Question: at which biaxial strain in the (10-10) plane does the density of MgTe (wurtzite) reach 3.89 g/cm³, within 0.01 g/cm³? Calculations with PET-OMAD-S+D3(BJ) in UPET 0.3.1 answer it. Runs are available only at 0, +1.5, +3 and +4.5 %.

The first run is at 0 %. It gives 3.94 g/cm³. So far the value is too high. The search moves to +1.5 % because stretching a crystal usually lowers its density. Result: 3.89 g/cm³. That is close enough to 3.89 g/cm³. Search done after two runs.